**Mean nearest-neighbour distance of Zr3HfO8 (Pm) as a function of biaxial strain in the (001) plane**

For Zr3HfO8 (Pm), the mean nearest-neighbour distance depends on biaxial strain in the (001) plane. Which value gives 2.087 Å, within 0.001 Å? PBEsol calculations in GPAW 26.7.0 decide. Only a limited set of settings is available. It consists of -2.4, -1.2, 0, +1.2 and +2.4 %.

First try: +2.4 %. This gives 2.075 Å. The first run used the setting at one end of the range. Its result was too low. Only settings on one side remain, so 0 % comes next. It gives 2.083 Å. The linear estimate from the last two runs is -1.2 %. Nearest to that is -1.2 %, which gives 2.087 Å. It meets the tolerance. In total the search took three runs.

All runs so far appear in the next table. They are given in the order in which they were made.

```
strain (%)  mean nearest-neighbour distance (Å)
2.4                                       2.075
0                                         2.083
-1.2                                      2.087
```